For Si (diamond), the share of Si replaced by Ge is sought at which the longitudinal speed of sound comes to 8.713 km/s, with a tolerance of 0.200 km/s. Each run uses PBE as implemented in VASP. The available runs are restricted to the settings 0, 25, 50, 87.5 and 100 %.

The search starts at 50 %, where the result is 6.301 km/s.

The result lies below the target. To establish the direction, a second calculation is carried out at 0 %, which yields 8.703 km/s. With this result the target of 8.713 km/s is met within the tolerance, and the search ends.